The question here is which of 9 crystals of space group F-43m has a formation energy of -2.071 eV/atom, within 0.090 eV/atom. The formation energy is calculated for one candidate at a time with PBE in SIESTA 5.4.2.

The table below gives the mean atomic mass of each candidate, which is available before the search begins.

```
candidate   mean atomic mass (u)
Mg2AlTl                     70.0
CoNi2Pd                     70.7
Li5Nb4O8                    31.4
LiCd2Ge                     76.1
MgZnO2                      30.4
MgAu4Sn                    155.1
SrCaZrTiO6                  36.3
RbIO4                       46.1
Mg2ZnTl                     79.6
```

Since, among crystals of space group F-43m, the formation energy has mostly been higher where the mean atomic mass is higher, the workflow takes this into account when choosing the next candidate. The search starts with CoNi2Pd, and the calculation gives 0.151 eV/atom. This is too high, so the next candidate should have a lower mean atomic mass. The choice is MgZnO2, whose mean atomic mass is 30.4 u, and it gives -2.035 eV/atom. Since the result lies within the tolerance around the target of -2.071 eV/atom, this crystal is the one sought, and the search is complete.